An elastic constant C11 of 246.17 GPa, to within 9.00 GPa, is wanted from among 9 crystals of space group Fm-3m. The elastic constant C11 is worked out in SIESTA 5.4.2 with PBE, one crystal at a time.

Values of volume per atom for the candidates come from earlier calculations and are given below.

\begin{tabular}{lr}
\hline
candidate & volume per atom (Å³) \\
\hline
ZrVCl6 & 29.539 \\
Cs2InSbBr6 & 40.062 \\
TiTl2AgF6 & 18.671 \\
Sr2MgWO6 & 12.774 \\
Cs2MoCl6 & 31.859 \\
Li3Mg & 20.138 \\
ZrNbCl6 & 29.803 \\
ZrTaCl6 & 29.459 \\
Ba2LaNbO6 & 16.759 \\
\hline
\end{tabular}

Earlier results for crystals of space group Fm-3m show that those with a larger volume per atom mostly have a lower elastic constant C11. This guides the choice here, though the rule is drawn from crystals of space group Fm-3m only. Starting with Cs2MoCl6, the result is 16.42 GPa. Too low. The next candidate should have a smaller volume per atom, so Sr2MgWO6 (12.774 Å³) is tried. It gives 247.76 GPa. This is the crystal in question, and the search ends.